For CuO (P4_2/mmc), the aim is a mean nearest-neighbour distance of 1.8552 Å, within 0.0020 Å. The thickness of a film with (101) faces is varied, and each setting is calculated with PBEsol in Quantum ESPRESSO 7.5. Runs can be carried out at 5, 7.6, 10.1 and 12.6 Å, and at no other setting.

The initial run is made at 5 Å and gives 1.8366 Å.
The first run used an extreme setting, and its value was too low. Only settings on one side therefore remain. The next run uses 10.1 Å. It gives 1.8734 Å.
The target lies between the results at 5 Å and 10.1 Å. The next run is therefore at 7.6 Å, between the two. It gives 1.8546 Å.
At 7.6 Å, the value of 1.8546 Å lies close enough to 1.8552 Å. The search is complete after three runs.

The following table summarizes every run in chronological order.

| thickness (Å) | mean nearest-neighbour distance (Å) |
|---|---|
| 5 | 1.8366 |
| 10.1 | 1.8734 |
| 7.6 | 1.8546 |